Which of the films that contain oxygen has the wanted ionisation energy

To find which of 11 films that contain oxygen comes within 0.09 eV of an ionisation energy of 7.90 eV, I ran PBEsol in Quantum ESPRESSO for one candidate at a time. The mean nearest-neighbour distance for each candidate, from earlier calculations:

| candidate | crystal structure | film | mean nearest-neighbour distance (Å) |
|---|---|---|---|
| Mg4ZnO5(100) | C2/m | 12.9 Å | 2.0001 |
| TaNO(100) | C2/m | 12.4 Å | 1.9285 |
| ScPO4(110) | I4_1/amd | 9.3 Å | 1.6439 |
| ZrTiO4(100) | C2/m | 12.1 Å | 1.9114 |
| Ba2YNbO6(110) | Fm-3m | 11.9 Å | 2.1486 |
| Ga2O3(0001) | R-3c | 9.0 Å | 1.8766 |
| MgZn3O4(100) | Imm2 | 5.2 Å | 1.9342 |
| MnSeO3(100) | Pnma | 6.0 Å | 1.7950 |
| NaNbO3(11-20) | R3c | 11.0 Å | 1.9730 |
| LiAlO2(11-20) | R-3m | 5.6 Å | 1.8459 |
| Ba2TaBiO6(010) | C2/m | 12.1 Å | 2.1278 |

Earlier results for films that contain oxygen show that those with a larger mean nearest-neighbour distance mostly have a lower ionisation energy. I used this to choose the candidates.

1. I started with MnSeO3(100). Its ionisation energy comes out as 5.16 eV.
2. That is too low, so the next candidate has a smaller mean nearest-neighbour distance: ScPO4(110), at 1.6439 Å. It gives 7.86 eV.

This is the crystal I was looking for, so the search ends here.